The aim of this part is to find the biaxial strain in the (001) plane at which the strain normal to the plane of SiGe2C (P-4m2) reaches 2.0 %, to within 0.2 %, using r2SCAN calculations in GPAW. Only the settings -3, -1.5, +1.5 and +3 % were available for the runs.

I started with a run at −1.5 %, which gives 1.0 %.

Physics gives a clear hint here: a crystal that is stretched in a plane usually gets thinner across it. With the value too low, the next setting to try was −3 %, and it produced 1.9 %.

As this falls within the allowed deviation from 2.0 %, the search stopped here, having taken two runs in total.